A beginner's guide to choosing among films that contain nickel by density of states near the Fermi level

Using PBE in VASP 6.6.1, we calculate the density of states near the Fermi level of one candidate at a time, looking among 12 films that contain nickel for one that gives 0.52 states/eV per atom within 0.03 states/eV per atom. Before we start, it helps to look at the mean nearest-neighbour distance of each candidate, which is known from earlier calculations.

```
candidate,crystal structure,film,mean nearest-neighbour distance (Å)
Al2NiAg(010),C2/m,4.3 Å,2.549
Ni3Sn4(110),C2/m,11.6 Å,2.572
ScTi2Ni3(100),–,"8 Å, Sc at the surface",2.514
Ni2WMo2(100),C2/m,7.9 Å,2.559
Zr2InNi2(100),P4/mbm,3.6 Å,2.564
AlNiCu2(11-20),P3m1,8.0 Å,2.434
NiPd(110),P4/mmm,7.7 Å,2.567
MnNiP(010),Pnma,3.4 Å,2.292
CoNiRuSi6(100),Imm2,7.6 Å,2.330
NiSi2(111),fluorite,6.3 Å,2.328
FeNi2Pt(11-20),P-6m2,3.9 Å,2.415
FeNi(11-20),R-3m,6.3 Å,2.435
```

When we look at earlier results for films that contain nickel, a larger mean nearest-neighbour distance tends to go with a higher density of states near the Fermi level. That gives us a sensible way to choose.

We start with Zr2InNi2(100). The calculation gives 1.28 states/eV per atom. To bring the value down toward the target, we try CoNiRuSi6(100), with a smaller mean nearest-neighbour distance of 2.330 Å. The result is 0.50 states/eV per atom. The search ends with CoNiRuSi6(100), at 0.50 states/eV per atom. That meets the target, and it needed two runs.